Finding the biaxial strain in the (0001) plane at which GaInN2 (R-3m) reaches a target band gap

The aim is the biaxial strain in the (0001) plane at which GaInN2 (R-3m) has a band gap of 1.259 eV, to within 0.009 eV. Calculations use r2SCAN in VASP 6.6.1. The structures used here had earlier been relaxed with PBEsol. Runs are restricted to -3, -2, -1 and 0 %, and the search is confined to these settings.

Starting at 0 %, the result is 1.070 eV. The opening run, at the extreme setting, gave a value below the target. That leaves settings on a single side, and -1 % came next, with a result of 1.174 eV. The last two runs, joined by a straight line, point to about -1.8 %. At -2 %, the nearest available setting, the result is 1.220 eV. A linear estimate puts the target at roughly -2.8 %, so the next run is at -3 %, the closest setting. It gives 1.255 eV. This is within the tolerance. The search is complete after four runs.